This search looks for the strain along [100] under uniaxial stress at which the uniaxial stress of NdClO (Cmme) equals -1.22 GPa, with a tolerance of 0.20 GPa. The calculations are done with PBE in VASP. Runs can be performed at -2, -1, +1 and +2 % and at no other settings.

A first calculation at +1 % yields 1.13 GPa.

The current result is too high, and more stretching needs more tensile stress. This points to -2 % as the next setting. The run there gives -2.38 GPa.

A straight line through the last two runs reaches the target at about -1.0 %. The nearest available setting is -1 %, which gives -1.17 GPa.

The target was -1.22 GPa. This result is within the tolerance, so no further run is needed.